# Searching crystals that contain lithium for a wanted formation energy

Here we ask which of 10 crystals that contain lithium comes within 0.10 eV/atom of a formation energy of −2.69 eV/atom. Calculations with PBE in VASP are run for one candidate after another.

From earlier calculations, we already know the mean nearest-neighbour distance of each candidate. The table below lists these values.

| candidate | structure | mean nearest-neighbour distance (Å) |
|---|---|---|
| LiNbO2 | P-3m1 | 2.05 |
| Li2F | CdI2 type | 2.04 |
| Li3Sc2AlAs3I3 | P31m | 2.66 |
| LiHgB2C2 | P-3m1 | 1.92 |
| Li2MgTa2O7 | I4/mmm | 2.03 |
| NaLiAs2F12 | R-3m | 1.82 |
| LiTiO2 | P4/mmm | 1.99 |
| LiBF4 | Cmcm | 1.51 |
| LiMgSn | half-Heusler | 2.78 |
| Li3Ti2Zn3 | P4mm | 2.66 |

For crystals that contain lithium, earlier results point to a simple trend: the mean nearest-neighbour distance and the formation energy tend to rise together, so a larger mean nearest-neighbour distance mostly means a higher formation energy. That trend guides our choice.

The first candidate is Li2MgTa2O7, and its formation energy comes out at −2.55 eV/atom.

The result is above the target. We therefore move to a smaller mean nearest-neighbour distance and try LiTiO2 (1.99 Å), which gives −2.63 eV/atom.

LiTiO2 meets the target with −2.63 eV/atom, after two runs.